### Screening crystals that contain palladium for a given shear modulus

Which of 10 crystals that contain palladium has a shear modulus of 86.19 GPa, within 2.00 GPa? To answer this, candidates are calculated one after another using MACE-MPA-0 in MACE.

The candidates and their formation energy, as obtained in earlier calculations, are tabulated below.

```
candidate,structure,formation energy (eV/atom)
Ga3In5Pd4,P-43m,-0.390
NiPdRu2Si4,Pm,-0.549
ScFePd,Imma,-0.398
Ni2Pd2Rh3,R3m,0.050
MnFePd3Pt3,P2/m,-0.243
CoPdSi2,P2_1/m,-0.547
Co3Pd,R-3m,0.088
Fe3CoNi5Pd3,Pmm2,-0.040
Co2PdPtSi3Ge,Pm,-0.528
CoNi2Pd,Cmmm,0.071
```

Previous results show a tendency, within crystals that contain palladium, for a higher formation energy to go with a higher shear modulus. This informs the order in which candidates are examined.

CoPdSi2 is taken first, and its shear modulus is 67.92 GPa. The result lies below the target. The next choice, Ga3In5Pd4, has a higher formation energy of -0.390 eV/atom and gives 16.58 GPa. The result for Ga3In5Pd4 moved away from the target, against the rule of thumb, so the formation energy is evidently not the only factor. The search continues. Since the result is below the target, Co3Pd is chosen next for its higher formation energy of 0.088 eV/atom. Its result is 95.39 GPa. Linear estimate from the last two results: formation energy about 0.032 eV/atom. Closest remaining candidate: Ni2Pd2Rh3, at 0.050 eV/atom. Result: 95.85 GPa. Ni2Pd2Rh3 does not follow the expected trend: its result is further from the target. The formation energy alone is therefore not a reliable guide, and the search carries on. With the value above the target, a candidate with a lower formation energy is needed, and Fe3CoNi5Pd3 (-0.040 eV/atom) gives 88.00 GPa. This meets the target of 86.19 GPa to within tolerance, and the search among the crystals ends.